The task is to find, among 15 crystals that contain tungsten, one whose volume per atom is 15.36 Å³ within 0.30 Å³. Candidates are calculated one by one with PET-OMat-S, using UPET. The table below lists the mean atomic mass of each candidate, which is already known.

```
candidate  structure  mean atomic mass (u)
TiWSn6          C2/m                 118.0
TaW14Mo        I-42m                 178.2
WSO6            P4mm                  39.0
NbW2           P-3m1                 153.5
NbWCN           P3m1                  75.7
NiW2          I4/mmm                 142.1
TiNbWN3         Imm2                  61.1
TiAl6W        P4/mmm                  49.2
TaAl6W        P4/mmm                  65.8
Al3IrW          I4mm                  91.4
HfVWC3         P-3m1                  74.9
VW2Si3Ge3       I4mm                  80.1
Sr2WO5          Pnma                  54.9
TaW             Amm2                 182.4
Ti3WO8          Immm                  38.0
```

In the search that follows, one guide is the trend seen earlier for crystals that contain tungsten: where the mean atomic mass is higher, the volume per atom is mostly larger as well.

1. Calculated first, Sr2WO5 has a volume per atom of 14.40 Å³.
2. Since the value falls short of the target, the search moves to TaAl6W, whose mean atomic mass of 65.8 u is higher. Its result is 15.64 Å³.

Since this falls within the tolerance, the search is complete and this crystal is the answer.